### Maximum zone-centre phonon frequency without LO shift across crystals of space group C2/m and choice of a crystal with the wanted value

The aim is to identify, among 14 crystals of space group C2/m, one with a maximum zone-centre phonon frequency without LO shift of 173.8 cm⁻¹ (within 10.0 cm⁻¹), calculating candidates one after another with PBE in the unnamed plane-wave code.

The mean nearest-neighbour distance of each candidate, known from earlier calculations, is listed in the following table.

```
candidate,mean nearest-neighbour distance (Å)
HfW3O8,1.9982
MgGeO3,1.8204
HfSn3O8,2.0893
Pb6Te2SeS3,3.0527
Sc4AlInN6,2.1943
Nb4V2C3,2.1222
Y2Sc3GaN6,2.2467
TiNbV2O8,1.9616
Al2O3,1.8032
Sc3In2N5,2.2481
TiZn2SnO6,1.9541
Mg4Zn3O7,2.1241
Ta4NbC5,2.2270
K2MgFeF6,2.1882
```

The choice of candidates was guided by earlier results for crystals of space group C2/m, in which those with a larger mean nearest-neighbour distance mostly show a lower maximum zone-centre phonon frequency without LO shift.

Calculation starts with Ta4NbC5, which gives 644.8 cm⁻¹. The value lies above the target. The search therefore moves to Pb6Te2SeS3, whose mean nearest-neighbour distance of 3.0527 Å is larger, and obtains 177.7 cm⁻¹. This crystal is therefore the one sought, and the search ends here.